**Search among crystals of three elements for a crystal with a set minimum direct gap**

It is to be found which of 9 crystals of three elements reaches a minimum direct gap of 2.6 eV to within 0.1 eV. For this, PBEsol calculations in SIESTA are run on one candidate at a time.

Below, the candidates are listed together with their volume per atom, known from earlier calculations.

| candidate | volume per atom (Å³) |
|---|---|
| LaScO3 (R-3c) | 13.0 |
| LiTaSe3 (R3c) | 21.5 |
| CsPbF3 (cubic perovskite) | 22.4 |
| HfGeO3 (cubic perovskite) | 13.4 |
| RbLi2Sb (Heusler) | 24.9 |
| Si3SnO8 (P2/m) | 9.0 |
| LiTeH (Pmc2_1) | 22.5 |
| Zn2TeSe (R3m) | 25.8 |
| TiSnO4 (Pmn2_1) | 11.5 |

Among crystals of three elements, a larger volume per atom has mostly been found together with a smaller minimum direct gap in earlier results. The choice of the next candidate is guided by this. A first calculation was made for LiTeH, giving 1.9 eV. To bring the result up, a candidate with a smaller volume per atom is needed. The next calculation is for LiTaSe3, with a volume per atom of 21.5 Å³, and gives 0.8 eV. With LiTaSe3, the result moved in the wrong direction, contrary to the rule of thumb. The volume per atom alone is evidently not decisive, and the search was carried on. Since the result was too low, TiSnO4 was chosen next for its smaller volume per atom of 11.5 Å³. A value of 1.6 eV was obtained. Since the result was too low, Si3SnO8 was chosen next for its smaller volume per atom of 9.0 Å³. A value of 2.6 eV was obtained. The target of 2.6 eV is met by this crystal, so the search is ended here.